Among 11 crystals of space group P4/mmm, which one has a maximum zone-centre phonon frequency without LO shift of 148.9 cm⁻¹? The tolerance is 30.0 cm⁻¹. Candidates are calculated one after another with PBEsol in VASP.

The following table gives the mean atomic mass of all candidates. These values were available before the search.

| candidate | mean atomic mass (u) |
|---|---|
| Ti2ZnPd | 67 |
| CdHgS2 | 94 |
| CoNiSn4 | 99 |
| InPt2Ir | 174 |
| CsLiTa2O6 | 60 |
| InAuSn2 | 137 |
| Rb2MgZnF6 | 37 |
| SrHf2PbO6 | 75 |
| NiAgIr2 | 138 |
| TaAu | 189 |
| NiPt2Re | 159 |

Earlier results indicate a rule for crystals of space group P4/mmm. Those with a higher mean atomic mass mostly show a lower maximum zone-centre phonon frequency without LO shift. The search relies on this rule.

The calculation for SrHf2PbO6 comes first. It yields 789.1 cm⁻¹.

This is too high. A crystal with a higher mean atomic mass is next: TaAu, with 189 u. It gives 152.4 cm⁻¹.

TaAu meets the target with 152.4 cm⁻¹. The search took two runs.